For HfSi2GeO8 (I-4m2), the biaxial strain in the (110) plane is to be found at which the mean nearest-neighbour distance comes to 1.7028 Å, with a tolerance of 0.0006 Å. The runs are done with PBEsol in VASP. No settings other than -1, 0, +1 and +2 % are accessible for the runs.

The first run is made at 0 %, and 1.6991 Å is obtained.
Because stretching a crystal usually moves its atoms apart, a value that is too low indicates on which side the next setting should lie. The setting +1 % was taken and yielded 1.7031 Å.
The target of 1.7028 Å is reached within the tolerance. No further settings were tried.